We look for the pressure that brings the basal-plane product of resistivity and mean free path of Co (hcp) to 7.048 ×10⁻¹⁶ Ω m² within 0.004 ×10⁻¹⁶ Ω m², calculating with PBEsol in Quantum ESPRESSO. We can perform runs at 0, 2.5, 5, 7.5 and 10 GPa, but at no other settings.

Run 1 is made at 0 GPa. It gives 7.079 ×10⁻¹⁶ Ω m². The value obtained at the extreme setting used first is too high. This leaves only the settings on one side to be examined, beginning with 5 GPa, for which the calculation gives 7.037 ×10⁻¹⁶ Ω m². The runs at 0 GPa and 5 GPa fall on either side of the target, so we try 2.5 GPa between them and obtain 7.055 ×10⁻¹⁶ Ω m². The target of 7.048 ×10⁻¹⁶ Ω m² is bracketed by the neighbouring settings 2.5 GPa and 5 GPa, but it is reached by neither of them within the tolerance. The smaller deviation belongs to 2.5 GPa, with 7.055 ×10⁻¹⁶ Ω m². Drawing a straight line between the two results, the target would lie at about 3.5 GPa.